Which of 11 crystals that contain phosphorus has a Young's modulus of 52.9 GPa, give or take 3.0 GPa? To answer this, we calculate the Young's modulus of one candidate after another, using PET-OMat-S in UPET 0.3.1.

Earlier calculations already give the formation energy for each candidate, as listed in the following table.

```
candidate      structure  formation energy (eV/atom)
Sr6SbPN2          P4/mmm                     −0.8720
Nb3P2C               R32                     −0.5490
AlGa2AsP2           Imm2                     −0.4456
In4SbAs2P             Pm                     −0.1752
Cd2Ge2Bi3P            C2                      0.1133
BaSrPt2AsP          P3m1                     −1.0132
Al4Ga2Sb3AsP2         Pm                     −0.2617
Al5AsP4              R3m                     −0.5934
Al2In2SbAs2P        Cmmm                     −0.0047
Mg4Cd2P2ICl5      I4/mmm                     −1.1241
AlSb5P6               Pm                      0.0363
```

The choice of candidates is guided by earlier results for crystals that contain phosphorus, in which a higher formation energy mostly comes with a lower Young's modulus.

The calculation for AlGa2AsP2, our first candidate, yields 112.2 GPa. Since we are above the target, the next candidate should have a higher formation energy. We choose Al2In2SbAs2P, whose formation energy is −0.0047 eV/atom, and get 54.8 GPa. That makes this crystal the one sought, and no further candidates need to be checked.